The target is a minimum direct gap of 0.820 eV, within 0.100 eV. The candidates are 10 crystals of space group R3c that contain oxygen. Each run uses r2SCAN in VASP 6.6.1 on one candidate. The table shows the formation energy for each candidate. These values were obtained in earlier calculations.

```
candidate  formation energy (eV/atom)
MgSiO3                         -2.903
TiRuO3                         -2.267
ScInO3                         -2.838
NaBiO3                         -1.268
TiNiO3                         -2.513
HfNiO3                         -2.785
AlInO3                         -2.564
BiFeO3                         -1.452
Ag3AsO3                        -0.669
ZrNiO3                         -2.693
```

Among crystals of space group R3c that contain oxygen, a higher formation energy mostly goes with a smaller minimum direct gap. The search uses this to pick candidates.

1. A first calculation for ScInO3 yields a minimum direct gap of 3.473 eV.
2. The result is too high. So the search turns to a higher formation energy. The choice is NaBiO3, at -1.268 eV/atom. Its result is 0.783 eV.

The tolerance is met. The search ends after two runs.